### Biaxial strain in the (010) plane required for a target band gap in Sr2TaBiO6 (Amm2)

To find the biaxial strain in the (010) plane giving Sr2TaBiO6 (Amm2) a band gap of 1.345 eV (tolerance 0.020 eV), a series of PBEsol calculations was run in VASP 6.6.1. Runs are limited to -2, -1, 0, +1 and +2 %.

At 0 %, the calculated value is 1.102 eV. The result falls short of the target. A second run at +1 %, needed to establish the direction, yields 1.020 eV.

A linear estimate from the last two points puts the target near -3.0 %. The run at -2 %, the closest available setting, gives 1.342 eV. The deviation from the target is within the tolerance, which ends the search.